To find the biaxial strain in its plane that gives Sn3Se2S4 (single layer) an electron affinity of 5.270 eV (within 0.008 eV), we ran a series of r2SCAN calculations in GPAW 26.7.0. Only the settings 0, +0.75, +1.5 and +3 % can be used here, so any value in between has to be judged from these runs.

We start at +0.75 %. This gives 5.225 eV. The value is below the target. With only one point we cannot tell the direction, so we try 0 %, which gives 5.184 eV. The last two runs suggest, by a straight line, a setting of about +1.57 %. At +1.5 %, the closest available, the result is 5.265 eV. Done after three runs: the setting +1.5 % gives 5.265 eV, within tolerance.